Finding the strain along [100] under uniaxial stress that gives KNbO3 (Amm2) the wanted minimum direct gap

This entry tracks the search for the strain along [100] under uniaxial stress that brings the minimum direct gap of KNbO3 (Amm2) to 3.185 eV, within 0.030 eV, using PBE calculations in VASP 6.6.1. Keep in mind that results exist only at -2, -1, 0, +1 and +2 %.

A first calculation at 0 % comes out at 3.069 eV.

This is too low. A single run can't tell us which way to move, so the next run is at +1 %, giving 2.942 eV.

Drawing a straight line through the last two results puts the target near −0.9 %. The nearest setting we can use is −1 %, with a result of 3.197 eV.

This is close enough to the target of 3.185 eV, and the search ends after three runs.

Below is every run from this entry, sorted by when it was made.

```
strain (%)  minimum direct gap (eV)
0                             3.069
1                             2.942
−1                            3.197
```